## Adjusting biaxial strain in the (010) plane to set the volume per atom of NaLiCu2O4 (P-1)

The question was at which biaxial strain in the (010) plane the volume per atom of NaLiCu2O4 (P-1) reached 11.22 Å³, within 0.01 Å³. It was answered with MACE-MPA-0 calculations in MACE. Runs were available for 0, +0.5, +1 and +1.5 %, and only for these.

Starting at +1.5 %, the calculation returned 11.29 Å³.

The result up to this point was too high, and stretching a crystal usually gives it more volume. The search accordingly moved to +0.5 %, where the value was 11.15 Å³.

From the last two runs, a linear estimate placed the target near +1.00 %. Since +1 % was the closest available setting, it was used, giving 11.22 Å³.

This lay close enough to 11.22 Å³, and the search was ended after three runs.

The following table records every run in the order it was made.

```
strain (%)	volume per atom (Å³)
1.5	11.29
0.5	11.15
1	11.22
```